## Share of Br replaced by I needed for a given lattice parameter c in CaBr2 (Pnnm)

Search over share of Br replaced by I for CaBr2 (Pnnm). Target lattice parameter c: 4.34 Å ± 0.01 Å. Method PBEsol, program CP2K. We can compute at 0, 12.5, 62.5, 75 and 100 %, and at no setting in between.

Run 1: 12.5 %, result 4.37 Å. The value is above target. To find the direction, a second run at 62.5 % gives 4.50 Å. Drawing a line through the last two results gives about 1 %. At 0 % the result is 4.34 Å. Close enough to the target of 4.34 Å. Search finished.